For 13 crystals of space group P4/mmm, the question is which one has an elastic constant C44 of 49.3 GPa within 3.0 GPa. Runs use EAM with LAMMPS, one crystal at a time. Known mean nearest-neighbour distance of the candidates, from earlier calculations:

```
candidate  mean nearest-neighbour distance (Å)
Fe8Co7Pd                                 2.462
Ta2Al5Cu                                 2.669
Ni6PdPt                                  2.536
Fe2NiPd                                  2.597
Fe2NiCu                                  2.520
Fe5Co2Pd3                                2.532
FeCo2Pt                                  2.557
Al6CuAg                                  2.800
CoNi6Pt                                  2.489
Fe8Co7Pt                                 2.452
WMo3                                     2.733
Fe8Co7Ni                                 2.455
AgAu                                     2.835
```

Within crystals of space group P4/mmm, earlier data link a larger mean nearest-neighbour distance with a lower elastic constant C44 in most cases. This guides the choice, and the rule is not applied beyond crystals of space group P4/mmm.

The first candidate is Fe8Co7Pd, with an elastic constant C44 of 122.4 GPa. Above target, so a larger mean nearest-neighbour distance is needed. WMo3, at 2.733 Å, gives 123.5 GPa. WMo3 does not follow the rule of thumb, and the mean nearest-neighbour distance evidently is not all that matters. The search goes on. The next candidate, AgAu, has a larger mean nearest-neighbour distance of 2.835 Å and gives 48.9 GPa. With this result the crystal meets the target of 49.3 GPa, after three runs in all.